## Estimated Vickers hardness across crystals that contain antimony: progress toward a match

Using PBEsol in the unnamed plane-wave code, we searched among 12 crystals that contain antimony for one whose estimated Vickers hardness is 4.59 GPa, allowing a deviation of 0.08 GPa, and calculated the candidates one by one. The table below lists the bulk modulus of the candidates, taken from calculations carried out earlier.

```
candidate	bulk modulus (GPa)
Al5Sb4As (I-4)	57
Al3Sb2As (P3m1)	58
Al2BSb2As (Cm)	72
Al2Ga2SbAs3 (Amm2)	65
Al5Sb2As3 (Imm2)	63
Al4In2Sb4AsP (Cm)	54
In6Sb2AsP3 (P3m1)	54
AlGaSbP (Pm)	66
Ga6Sb2AsP3 (P3m1)	67
Al3SbAs2 (P3m1)	64
Al6Sb2AsP3 (P3m1)	70
Ga3SbAsP (Imm2)	66
```

Within crystals that contain antimony, earlier results show the bulk modulus and the estimated Vickers hardness rising together for the most part, with a higher bulk modulus mostly meaning a higher estimated Vickers hardness, and this informed the order of the search. We began with Al2Ga2SbAs3 and obtained an estimated Vickers hardness of 5.50 GPa. Since the value lay above the target, the next candidate was Al3Sb2As, which has a lower bulk modulus of 58 GPa, and its calculation returned 4.61 GPa. The target of 4.59 GPa is therefore met by Al3Sb2As, with a value of 4.61 GPa, and two runs were needed to find it.